**Search of films that contain zinc for a wanted ionisation energy**

For 15 films that contain zinc, the aim was to find one with an ionisation energy of 6.042 eV, within 0.050 eV. The ionisation energy was obtained one candidate at a time, with PBE+D3 in SIESTA. Listed below is the mean nearest-neighbour distance of each candidate, taken from earlier calculations.

| candidate | crystal structure | film | mean nearest-neighbour distance (Å) |
|---|---|---|---|
| ZnSe(110) | zinc blende | 8.0 Å | 2.45 |
| Zn3Te2S(10-10) | – | 11 Å, S at the surface | 2.48 |
| ZnCdTeSe(11-20) | R3m | 6.4 Å | 2.56 |
| ZnHg2Te3(010) | Imm2 | 6.9 Å | 2.73 |
| ZnTe(10-10) | wurtzite | 11.3 Å | 2.63 |
| Mg2Zn3Te5(010) | R3m | 8.7 Å | 2.69 |
| Zn5Se3O2(110) | – | 10 Å, O at the surface | 2.20 |
| ZnO(10-10) | wurtzite | 5.6 Å | 1.91 |
| MgZnTe2(11-20) | P3m1 | 6.6 Å | 2.69 |
| NaZnP(100) | P4/nmm | 6.0 Å | 2.57 |
| Zn5Se3S2(110) | – | 10 Å, S at the surface | 2.38 |
| MgZn3CdSe5(11-20) | R3m | 6.1 Å | 2.48 |
| MgZnSe2(11-20) | R3m | 6.2 Å | 2.48 |
| Zn3Te2Se(10-10) | – | 11 Å, Se at the surface | 2.54 |
| ZnSnO3(100) | C2/m | 19.0 Å | 1.99 |

For films that contain zinc, a larger mean nearest-neighbour distance has been found in earlier results to go mostly with a lower ionisation energy. The choice was guided by this.

The search was started with Mg2Zn3Te5(010), which gave 5.546 eV.

Too low, so the search moved to a smaller mean nearest-neighbour distance, choosing Zn3Te2S(10-10) at 2.48 Å. It gave 5.344 eV.

The rule of thumb did not hold for Zn3Te2S(10-10): its result lies further from the target. So more than the mean nearest-neighbour distance counts, and further candidates were calculated. To bring the result up, Zn5Se3O2(110) was taken next, as its mean nearest-neighbour distance of 2.20 Å is smaller. It gave 5.007 eV.

For Zn5Se3O2(110), the result went the wrong way, which shows that the mean nearest-neighbour distance does not decide everything. The search was continued from there. To bring the result up, ZnO(10-10) was taken next, as its mean nearest-neighbour distance of 1.91 Å is smaller. It gave 6.030 eV.

A value of 6.030 eV was obtained for ZnO(10-10), which meets the target of 6.042 eV. Four runs were needed in all.